Using UPET with PET-OMAD-S, runs at several values of the strain along [100] under uniaxial stress are made until the density of GaInSbAs (Pmm2) is within 0.006 g/cm³ of 5.545 g/cm³. Runs are available only at the following settings: -2.4, -1.2, 0, +1.2 and +2.4 %.

The first calculation is done at -1.2 % and comes out at 5.609 g/cm³. Going to +1.2 % is the natural next step, because the value is too high and stretching a crystal usually lowers its density. The run at +1.2 % gives 5.549 g/cm³. The result lies within the tolerance, and the search is finished.